Search over biaxial strain in the (0001) plane for the wanted density of SnPbSeS (R3m)

The question for SnPbSeS (R3m) is at which biaxial strain in the (0001) plane its density reaches 6.95 g/cm³, within 0.01 g/cm³. We are answering it with PBEsol calculations in GPAW 26.7.0. Only -2, -1, 0, +1 and +2 % are open to us as settings for the runs.

We started at 0 % and got 7.02 g/cm³. So far the result is too high. Since stretching a crystal usually lowers its density, we moved to +1 % next, and that gave 6.95 g/cm³. With that inside the tolerance, we can stop. The search used two runs altogether.